Determination of the share of P replaced by As giving a set formation energy for AlGa3In2P6 (Cm)

Task: find the share of P replaced by As at which AlGa3In2P6 (Cm) has a formation energy of -0.324 eV/atom (tolerance 0.001 eV/atom). Method: MACE-MPA-0, in MACE 0.3.16. Only the settings 0, 16.7, 50, 83.3 and 100 % are available for calculation.

Starting at 50 %: -0.348 eV/atom.

The value is too low. One run does not give the direction, so a second run follows at 100 %: -0.324 eV/atom. That meets the target: 100 %, with -0.324 eV/atom, after two runs.